The task is to find the shear strain between [1-100] and [11-20] that brings the band gap of ZnS (P6_3mc) to 3.669 eV, within 0.009 eV. Each run is a calculation with B3PW91 in VASP. The crystal structures had been relaxed beforehand with r2SCAN. Calculations are available only at the following settings: 0, +2.25, +4.5 and +6.75 %.

At 0 %, the starting point, the value is 3.719 eV. The value from the first run is too high. That run used the outermost setting, so nothing lies further in that direction. We therefore turn to +2.25 %, and obtain 3.666 eV. With 3.666 eV at +2.25 %, the target is met. The search is finished after two runs.